A band gap of 5.891 eV, within 0.007 eV, was sought for MgCl2 (rutile) by varying the biaxial strain in the (001) plane. All runs were performed with HSE06@PBE in GPAW 26.7.0. The crystal structures had previously been relaxed with PBE. Runs are restricted to the settings -2, -1, 0, +1 and +2 %.

The search was begun at 0 %, where 5.949 eV was obtained. The result exceeds the target. Since one run cannot indicate the direction, a further run was made at -2 %, which yielded 6.033 eV. A linear estimate from the last two runs places the target near +1.4 %. The run was made at +1 %, the closest setting available, and gave 5.918 eV. By a linear estimate, the target is reached at about +1.7 %. The run at the nearest setting, +2 %, yielded 5.894 eV. The value agrees with the target of 5.891 eV within the tolerance, and the search was therefore stopped after four runs.